Controlling the bulk modulus of AlGa3SbAs3 (Pmm2) with the share of As replaced by P: a worked exercise

Our target is a bulk modulus of 59.98 GPa for AlGa3SbAs3 (Pmm2), with a tolerance of 0.50 GPa. The quantity to vary is the share of As replaced by P. Calculations are done with PET-OMat-S in UPET 0.3.1. The allowed settings are 0, 33.3, 66.7 and 100 %, and no others.

Start with a run at 100 %. This gives 65.97 GPa. The first setting lies at the end of the range. Its value is too high. So the search continues on the one side that is left, with 33.3 %. This gives 59.70 GPa. The value matches the target within the tolerance. The search is complete after two runs. For exactly 59.98 GPa, interpolation between the runs suggests about 36.3 %.